# A search of crystals of space group R3m for a target maximum atomic spin moment

We wish to identify which of 8 crystals of space group R3m comes within 0.1 μB of a maximum atomic spin moment of 4.0 μB. Each candidate is calculated separately in SIESTA 5.4.2 with PBE.

The table below lists the density of states near the Fermi level of each candidate, as known from earlier calculations.

| candidate | DOS within 0.2 eV of the Fermi level (states/eV per atom) |
|---|---|
| CoAgBr2 | 0.647 |
| CdNiS2 | 0.722 |
| Mn2CoCuSb2 | 0.288 |
| CoNi2Pt | 1.308 |
| Co2Cu2Pt | 0.981 |
| FeAgSO | 0.606 |
| Mn2CoAuSb2 | 0.342 |
| Ti4CrFe2Ir | 0.595 |

Within crystals of space group R3m, earlier results show that the maximum atomic spin moment is mostly smaller when the density of states near the Fermi level is higher. This observation guides the choice that follows.

The first candidate is Ti4CrFe2Ir, with a calculated maximum atomic spin moment of 0.4 μB. We are below the target, so we look for a lower density of states near the Fermi level. The choice falls on Mn2CoCuSb2, with 0.288 states/eV per atom, which gives 4.0 μB. This crystal meets the target within the tolerance, which concludes the search.